The biaxial strain in the (001) plane required for a target volume per atom of Ti2Pt2SiGe (P-4m2)

For Ti2Pt2SiGe (P-4m2), the biaxial strain in the (001) plane is sought at which the volume per atom comes to 17.72 Å³ within 0.02 Å³. The runs use PET-OMat-S in UPET 0.3.1. Calculations are available only at the following settings: -1.6, -0.8, 0, +0.8 and +1.6 %.

The first run, at −1.6 %, gives 17.26 Å³. The value so far is too low. Since stretching a crystal usually gives it more volume, the next run uses −0.8 %, which gives 17.37 Å³. By a linear estimate, the target lies at about +1.75 %. The next run uses the nearest available setting, +1.6 %, and gives 17.71 Å³. With this value inside the tolerance, the search is complete after three runs.

The following table gives every run in order of execution.

```
strain (%)  volume per atom (Å³)
−1.6                       17.26
−0.8                       17.37
1.6                        17.71
```